We calculate the substitution energy of 15 gallium-doped crystals that contain nitrogen with r2SCAN in VASP, one candidate at a time, until one comes within 0.200 eV of 2.649 eV. From earlier calculations, the distance to the site's neighbours of every candidate is already known:

| candidate | crystal structure | defect | mean distance to neighbours (Å) |
|---|---|---|---|
| AlN | wurtzite | Ga-doped, cell of 48 atoms | 1.945 |
| Hf3Si3N8 | C2 | Ga-doped, cell of 28 atoms | 2.041 |
| YSc2InN4 | Pmmm | Ga-doped, cell of 32 atoms | 2.228 |
| BaSi6N8O | Imm2 | Ga-doped, cell of 32 atoms | 1.855 |
| Sn3N4 | P6_3/m | Ga-doped, cell of 28 atoms | 1.939 |
| Ge2SiN4 | I-42d | Ga-doped, cell of 28 atoms | 1.913 |
| Si3Ge2SnN8 | C2 | Ga-doped, cell of 28 atoms | 1.914 |
| B2PN | R3m | Ga-doped, cell of 52 atoms | 1.859 |
| Zr3Ge3N8 | C2 | Ga-doped, cell of 28 atoms | 2.019 |
| InN | wurtzite | Ga-doped, cell of 36 atoms | 1.991 |
| Zn3Si2GeN6 | P31m | Ga-doped, cell of 36 atoms | 1.977 |
| CaCN2 | R-3m | Ga-doped, cell of 32 atoms | 1.715 |
| AlIn3PN3 | P3m1 | Ga-doped, cell of 32 atoms | 2.006 |
| Si3N4 | I-43d | Ga-doped, cell of 28 atoms | 1.904 |
| Mg3MoN4 | Pmn2_1 | Ga-doped, cell of 32 atoms | 1.993 |

The search draws on a trend seen in earlier results for gallium-doped crystals that contain nitrogen: a larger distance to the site's neighbours mostly comes with a lower substitution energy.

The first candidate is Ga-doped Hf3Si3N8, and its substitution energy comes out at 1.961 eV. That is too low, so we move to a crystal with a smaller distance to the site's neighbours: Ga-doped Mg3MoN4, at 1.993 Å. It gives 2.629 eV. That matches 2.649 eV within the tolerance, so this crystal is the one, found after two runs.